We seek, among 9 crystals of space group P4/mmm that contain tungsten, one whose density is 15.596 g/cm³ within 0.300 g/cm³, calculating the density of one candidate at a time with WC in SIESTA.

Each candidate, with its mean atomic mass, which is already known:

| candidate | mean atomic mass (u) |
|---|---|
| HfCo2W | 120 |
| TaCo6W | 90 |
| ReWO6 | 58 |
| Ta3Ru5W2 | 142 |
| HfFe2W | 119 |
| Ta3Pt5W2 | 189 |
| Na2TiWO6 | 37 |
| NiW | 121 |
| Ta3Al5W2 | 105 |

Trend for crystals of space group P4/mmm that contain tungsten from earlier results: higher mean atomic mass, mostly higher density. The candidates are chosen accordingly.

Run 1, HfFe2W: 13.867 g/cm³.

Too low. Next candidate, higher in mean atomic mass: Ta3Ru5W2 (142 u), with 15.408 g/cm³.

This crystal is the one sought, and the search ends.